For SnO2 (I4/m), we search for the strain along [001] under uniaxial stress that gives a band gap of 1.57 eV within 0.01 eV. The calculations use PBE in VASP. Calculations are possible at -1.6, -0.8, 0, +0.8 and +1.6 % and at no intermediate or further settings.

At 0 %, the first run yields 1.67 eV.

To find the direction from a value that is too high, we add a run at +1.6 %, which yields 1.57 eV.

The result meets the target within the tolerance, and the search stops after two runs.